### Search over biaxial strain in the (001) plane for the mean nearest-neighbour distance of AgGaS2 (I-42d)

The question is which biaxial strain in the (001) plane brings the mean nearest-neighbour distance of AgGaS2 (I-42d) to 2.3746 Å, within 0.0010 Å. It is answered with MACE-MPA-0 in MACE. Values are available at -4.5, -3, -1.5 and 0 %. Other settings have no entries.

We start at 0 %. This gives 2.3818 Å. Because stretching a crystal usually moves its atoms apart, a value that is too high calls for a move to -1.5 %. The run with -1.5 % gives 2.3746 Å. Result: -1.5 %, with 2.3746 Å. This meets the target. The search used two runs.